Using VASP with PBEsol, we go through 9 crystals that contain germanium, one at a time, to find a band gap of 0.21 eV within 0.04 eV. Structural relaxation was done in a separate step with rVV10, ahead of these calculations.

The table below gives the known mean atomic mass of each candidate.

| candidate | structure | mean atomic mass (u) |
|---|---|---|
| Sc2Ge2O5 | P-3m1 | 35.02 |
| Sc2Ge2Te5 | P-3m1 | 97.02 |
| GaGeBi3Te7 | P3m1 | 138.54 |
| Ge2SeS | P2_1/m | 64.07 |
| Lu2Ge2O5 | P-3m1 | 63.91 |
| Ga2Ge2Te5 | P-3m1 | 102.52 |
| Y2Ge2O5 | P-3m1 | 44.79 |
| Y2Ge2Te5 | P-3m1 | 106.79 |
| Ge2Sb2Te5 | P-3m1 | 114.09 |

In earlier results for crystals that contain germanium, mean atomic mass and band gap mostly move in opposite directions: a higher mean atomic mass tends to mean a smaller band gap.

Our first calculation is for Ge2SeS, and it gives a band gap of 1.04 eV.

Too high. We move to GaGeBi3Te7, whose mean atomic mass is higher at 138.54 u, and get 0.00 eV.

The last two results, joined by a straight line, call for a mean atomic mass of about 123.50 u. We take Ge2Sb2Te5, the nearest remaining match at 114.09 u, and get 0.29 eV.

This search ends without a hit. The guiding rule, together with the three runs made, suggests a mean atomic mass somewhere from 114.09 u to 138.54 u, yet every candidate left to try sits outside that range. The nearest value came from Ge2Sb2Te5, at 0.29 eV.